Picking one of the crystals of space group R3 by its minimum direct gap

The task was to find a crystal with a minimum direct gap of 5.352 eV, within 0.200 eV, among 14 crystals of space group R3. Calculations used G0W0@PBE in VASP 6.6.1, one crystal after another. The crystal structures had been relaxed with PBE before these calculations.

The mean atomic mass was already known for every candidate. It is listed below.

| candidate | mean atomic mass (u) |
|---|---|
| Li2PbTeO6 | 44.47 |
| ScGa3O6 | 35.01 |
| ScGa2InO6 | 39.52 |
| Mg2TiGeO6 | 26.51 |
| Sc3AlO6 | 25.78 |
| KLiNb2O6 | 32.78 |
| Mg2TiSiO6 | 22.06 |
| Li2HfMoO6 | 38.43 |
| YGa2BiO6 | 53.33 |
| Y3AlO6 | 38.97 |
| K3SI | 55.25 |
| LiTi2SbS6 | 41.68 |
| Al3GaS6 | 34.30 |
| Li2ZrMoO6 | 29.70 |

Earlier results for crystals of space group R3 showed a pattern. Those with a higher mean atomic mass mostly had a smaller minimum direct gap. This guided the choice.

A first calculation on Li2HfMoO6 gave a minimum direct gap of 3.996 eV. This was too low. We picked Li2ZrMoO6, with a lower mean atomic mass of 29.70 u. The result was 4.166 eV. The value fell short, so we moved to a lower mean atomic mass. Sc3AlO6, at 25.78 u, gave 6.777 eV. From the last two results, a straight line pointed to a mean atomic mass near 27.92 u. We took Mg2TiGeO6, whose mean atomic mass was 26.51 u. It gave 5.351 eV. That result lay within the tolerance. This was the crystal looked for, found after four runs.